**Searching crystals that contain aluminium for a target shear modulus**

We want to find, among 11 crystals that contain aluminium, one with a shear modulus of 110 GPa give or take 4 GPa. Each candidate is calculated in turn using VASP 6.6.1 with r2SCAN.

The table below lists the formation energy of each candidate, taken from earlier calculations.

| candidate | formation energy (eV/atom) |
|---|---|
| Mg2Al3GaO8 (R-3m) | -3.086 |
| AlAgTe2 (I-42d) | -0.439 |
| Al2Pt (antifluorite) | -0.978 |
| Sc4AlN5 (I4/m) | -1.983 |
| AlIn2Sb3 (I-4m2) | -0.234 |
| Sr2NbAlO6 (Fm-3m) | -3.349 |
| Hf3AlN (Cmcm) | -1.092 |
| Al2Ru (Fddd) | -0.780 |
| Al2In2BiAs3 (Pm) | -0.346 |
| Al2PN (Pmc2_1) | -1.007 |
| Al2InP3 (Imm2) | -0.618 |

Among crystals that contain aluminium, a higher formation energy has mostly gone with a lower shear modulus in earlier results, and the search uses this to choose candidates. To begin, we calculate AlIn2Sb3 and obtain 25 GPa. Since we fell short, the next choice is Sc4AlN5, with a lower formation energy of -1.983 eV/atom. Its result is 164 GPa. The last two results, joined by a straight line, point to a formation energy near -1.304 eV/atom. Running Hf3AlN, whose formation energy of -1.092 eV/atom is the nearest among those left, gives 109 GPa. That matches 110 GPa within the tolerance, so this crystal is the one, found after three runs.